For Nb2W (P-3m1), a density of 12.196 g/cm³ is wanted, with a tolerance of 0.006 g/cm³. The biaxial strain in the (0001) plane is changed from run to run, and the density is calculated each time with PBEsol in GPAW. Calculations can be run only at the following settings: -0.5, 0, +0.5 and +1 %.

At 0 %, the first run gives 12.234 g/cm³. A value that is too high has been obtained. As stretching a crystal usually lowers its density, the next run is made at +1 %. This run yields 12.150 g/cm³.

The next setting is found with a straight line through the last two runs, which meets the target at about +0.45 %. At +0.5 %, the nearest setting available, a value of 12.196 g/cm³ is obtained. With 12.196 g/cm³ at +0.5 %, the target of 12.196 g/cm³ is met, after three runs in total.